This example searches 12 crystals of space group Cm that contain nitrogen for a mean nearest-neighbour distance of 1.90 Å, within 0.01 Å. Using MACE 0.3.16 with MACE-MPA-0+D3(BJ), we calculate the candidates one by one.

We start from the mean atomic mass, which is known for all candidates. It is listed here:

```
candidate    mean atomic mass (u)
Ga3AlN4                      36.5
ZrHf5N6O3                    74.4
Ga4N3Cl3                     42.7
Hf2N2O                       80.2
Ga2InN3                      49.4
Zr3Hf3S2N6O                  64.9
TaNb3N4O4                    48.3
YGaInN3                      52.6
AlIn7N8                      58.9
GaAl3N4                      25.8
Ta3NbN4O4                    63.0
GePbN2O                      64.8
```

Among crystals of space group Cm that contain nitrogen, earlier results show a general pattern: where the mean atomic mass is higher, the mean nearest-neighbour distance is mostly larger as well. This helps guide the search. Our first choice is Hf2N2O, and its mean nearest-neighbour distance turns out to be 2.11 Å. This is too high, so a crystal with a lower mean atomic mass comes next: Ga4N3Cl3, with 42.7 u. It gives 1.96 Å. A straight line through the last two results puts the target at a mean atomic mass of about 27.7 u. Of the remaining candidates, GaAl3N4 comes nearest, with 25.8 u, and gives 1.90 Å. Since the result lies within the tolerance of the target, this is the crystal we were searching for.